### Finding the share of Te replaced by Se that gives Bi3SbTe4S2 (Cm) the wanted lattice parameter c

To find the share of Te replaced by Se that brings the lattice parameter c of Bi3SbTe4S2 (Cm) to 7.14 Å, within a tolerance of 0.01 Å, a sequence of r2SCAN+rVV10 calculations was run with VASP. It should be kept in mind that the available settings are limited to 0, 25, 50, 75 and 100 %.

Starting at 50 %, one obtains 7.21 Å. Being too high, the value calls for a second run to find the direction, and at 100 % this yields 7.07 Å.

On a linear estimate the target lies at about 75 %, and at 75 %, the nearest setting available, one obtains 7.14 Å. This value is within the tolerance of the target, so no further runs were needed, and the search was complete after three runs.